The goal is a maximum atomic spin moment of 6.78 μB, within 0.01 μB, and the candidates are 12 crystals that contain europium. Calculations with PBE+U in VASP 6.6.1 are done for one candidate at a time. The following table gives the volume per atom of the candidates, based on earlier calculations.

```
candidate           volume per atom (Å³)
Eu2Ga7Ag (P-4m2)                    21.4
Eu2Rh9B6 (P6/mmm)                   14.0
EuPdSi (P2_13)                      23.0
EuRu2PC (Cmcm)                      15.4
EuIr3Pb6 (Cmcm)                     26.1
Li12EuMg16 (I-43m)                  21.9
EuRu4P2 (P4_2/mnm)                  15.5
EuAs2P8 (Cmc2_1)                    23.3
EuRhP (P2_13)                       21.0
EuInRh (Pnma)                       23.7
Eu2Co3Ni9As7 (P-6)                  14.1
Eu2InNi2 (P4/mbm)                   22.9
```

In earlier results for crystals that contain europium, the volume per atom and the maximum atomic spin moment mostly rise together, so that a larger volume per atom tends to mean a larger maximum atomic spin moment. The candidates are picked with this in mind.

1. We start with EuRu4P2, which gives 6.61 μB.
2. The result is below the target. We therefore move to a crystal with a larger volume per atom, namely EuIr3Pb6 (26.1 Å³), which gives 6.77 μB.

That value is close enough to 6.78 μB, so this crystal is the one sought, found after two runs.